## Biaxial strain in the (0001) plane as a means of setting the band gap of Al2GaInO6 (R3)

Using ABINIT with PBE, we determine the biaxial strain in the (0001) plane at which the band gap of Al2GaInO6 (R3) comes to 2.797 eV, allowing a tolerance of 0.020 eV. Runs are limited to -0.8, 0, +0.8 and +1.6 %, and no intermediate settings are available.

The initial calculation at 0 % yields 2.897 eV.

Because this is above the target and one run cannot show the trend, a second run at +0.8 % is needed. It yields 2.799 eV. The target value is thus reached within the tolerance, and the search ends at this point.